### Finding the biaxial strain in the (0001) plane that gives Si4GeSn3 (R3m) a chosen strain normal to the plane

We look for the biaxial strain in the (0001) plane at which the strain normal to the plane of Si4GeSn3 (R3m) reaches 0.474 % within 0.090 %, and answer this with PBEsol calculations in VASP 6.6.1. The available settings are -1.6, -0.8, +0.8 and +1.6 %, and no others.

The search begins at +0.8 %, where the result is -0.402 %. The current result is too low. It is known that a crystal that is stretched in a plane usually gets thinner across it. The search accordingly steps to -0.8 %, where the value becomes 0.452 %. The value falls within the tolerance, and the search concludes here.